Take 12 crystals of space group P-4m2 that contain arsenic. We're looking for a lattice parameter a of 4.246 Å, to within 0.020 Å. We compute one candidate at a time, with PET-MAD-S 1.6+D3(BJ) in UPET.

The table lists the mean atomic mass for each candidate. We have those numbers already.

| candidate | mean atomic mass (u) |
|---|---|
| AlBAs2 | 46.91 |
| In4SbAsP2 | 89.74 |
| In2AsP | 83.88 |
| Ga2AsP | 61.34 |
| GaIn5As6 | 91.11 |
| GaAlAs2 | 61.64 |
| Li2Zn2AsP | 41.76 |
| Al2SbAs | 62.66 |
| Al2AsP | 39.96 |
| GaInAs2 | 83.60 |
| In2SbAs | 106.58 |
| GaIn2As2P | 80.03 |

We look at earlier results for crystals of space group P-4m2 that contain arsenic. Those with a higher mean atomic mass mostly show a larger lattice parameter a. So we choose with that in mind. For AlBAs2, the lattice parameter a is 3.648 Å. That's our starting point. That's below the target. We go for a higher mean atomic mass: In2SbAs, with 106.58 u. Result: 4.430 Å. A linear estimate from the last two results says: mean atomic mass near 92.54 u. The nearest candidate left is GaIn5As6, with 91.11 u. Result: 4.233 Å. That matches 4.246 Å. This is the one. It took three runs.